### Volume per atom of HfSiO4 (F-43m) as a function of biaxial strain in the (001) plane

The question addressed here is which biaxial strain in the (001) plane gives HfSiO4 (F-43m) a volume per atom of 22.982 Å³, with a tolerance of 0.010 Å³. The answer is obtained from PBE calculations in CP2K. Calculations are available only at the following settings: -1, 0, +1 and +2 %.

An initial calculation at 0 % yields 23.088 Å³. With the value too high, the relation that stretching a crystal usually gives it more volume determines the side on which to continue. The run at −1 % returns 22.981 Å³. As this lies within the tolerance, the search terminates here.